We searched 15 crystals of two elements for a density of 4.2 g/cm³ within 0.4 g/cm³, calculating one candidate at a time with SCAN in VASP. Candidates and their mean atomic mass, known beforehand:

```
candidate             mean atomic mass (u)
MgSe (rock salt)                     51.64
WMo7 (Im-3m)                        106.94
Mg2Ge (antifluorite)                 40.41
SbAs (R3m)                           98.34
TaO (Pm-3m)                          98.47
TiGa (P4/nmm)                        58.80
AlP (wurtzite)                       28.98
CuSn4 (Ccce)                        107.68
NiS (NiAs type)                      45.38
LiCu5 (P6/mmm)                       54.11
Al2Ga (CdI2 type)                    41.23
WC (P6_3mc)                          97.93
Ta4W5 (P-3m1)                       182.56
InN (rock salt)                      64.41
MgO (rock salt)                      20.15
```

Following earlier results for crystals of two elements, in which a higher mean atomic mass mostly came with a higher density, the choice is made accordingly. We start with CuSn4, which gives 7.5 g/cm³. Too high. Next is TiGa, with the lower mean atomic mass of 58.80 u, giving 6.1 g/cm³. Since the value is too high, we pick Al2Ga with its lower mean atomic mass (41.23 u) and obtain 4.2 g/cm³. That is within tolerance. This crystal is the one looked for, and the search ends.